We want the strain along [001] under uniaxial stress that brings the volume per atom of Al3In3As5P (Cm) to 24.533 Å³, to within 0.030 Å³. Calculations with PET-MAD-S 1.6 in UPET 0.3.1 are used to find it. Calculations are available only at the following settings: -4.5, -3, -1.5 and 0 %.

The first run, at -1.5 %, gives 24.911 Å³. The current value is too high. Since stretching a crystal usually gives it more volume, the next setting has to lie on the side that corrects this, which is -3 %. It gives 24.725 Å³.

From a straight line through the last two points, the target should lie near -4.5 %. The nearest setting we can use is -4.5 %, and it gives 24.531 Å³. That is close enough to 24.533 Å³ to fall within the tolerance, and the search stops after three runs.